At which biaxial strain in the (0001) plane does MgZnO2 (P3m1) have a density of 4.159 g/cm³? A deviation of up to 0.010 g/cm³ is accepted. The search uses PET-OMat-S calculations run in UPET 0.3.1. No runs can be made at settings other than -3.6, -2.4, -1.2 and 0 %.

The first run is made at -2.4 %. It gives 4.232 g/cm³.

The current value is too high. It is known that stretching a crystal usually lowers its density. The next setting is chosen on that basis. The run uses -1.2 %. It gives 4.164 g/cm³. This matches the target of 4.159 g/cm³ closely enough. The search ends.